**A crystal with the wanted density among crystals that contain gold**

I looked for a density of 5.30 g/cm³, within 0.40 g/cm³, among 13 crystals that contain gold. Each candidate was calculated in turn, using SevenNet-l3i5 in SevenNet.

The mean atomic mass is already known for every candidate. Here it is:

| candidate | mean atomic mass (u) |
|---|---|
| AlAuSe2 (P3m1) | 95 |
| Co2AuSn (P-6m2) | 108 |
| AlAuS2 (I-42d) | 72 |
| Cs2AuPtO6 (Fm-3m) | 75 |
| BeAu (P2_13) | 103 |
| Mg4AgAu3 (Im-3m) | 100 |
| AlAgAu (R3m) | 111 |
| AuPd (R-3m) | 152 |
| In2AuSn (P3m1) | 136 |
| ZrZn2AuPd4 (R-3m) | 106 |
| AuPt2Sn (Heusler) | 176 |
| GaAuTe2 (I4_1/amd) | 130 |
| MnAu (CsCl type) | 126 |

Earlier results help here. For crystals that contain gold, those with a higher mean atomic mass mostly show a higher density. So the mean atomic mass guides the search.

AuPd came first, with a result of 15.02 g/cm³.

That is too high, so I picked a crystal with a lower mean atomic mass: AlAuS2, at 72 u. It gave 5.53 g/cm³.

This one fits, so I stopped here.